In this example we search among 10 crystals of four elements. The goal is a formation energy of −1.54 eV/atom, within 0.10 eV/atom. We run optB88-vdW calculations in SIESTA, one candidate after another.

We already know the volume per atom for every candidate from earlier calculations. Here they are.

| candidate | volume per atom (Å³) |
|---|---|
| BaSrZr2O6 (P4/mmm) | 14.8 |
| Zn2CdGeO4 (Pm) | 13.2 |
| BaSn2PbO6 (Amm2) | 14.7 |
| AlGa2SbAs2 (I-4m2) | 26.1 |
| Hf2Te2SeS (P3m1) | 27.2 |
| AlGaIn4As6 (P3m1) | 27.9 |
| KZr2BiO6 (P4/mmm) | 14.3 |
| GeBiSbSe4 (Cm) | 27.7 |
| ScNbPS2 (R3m) | 19.6 |
| ZrWTe2S2 (P-6m2) | 23.4 |

Earlier results for crystals of four elements show a trend. Those with a larger volume per atom mostly have a higher formation energy. We use this to guide our choice.

We start with AlGa2SbAs2. The calculation gives −0.35 eV/atom. The result is above what we want. We turn to ScNbPS2, which has a smaller volume per atom of 19.6 Å³. Its calculation gives −1.47 eV/atom. So this crystal matches the target of −1.54 eV/atom. We can stop the search now.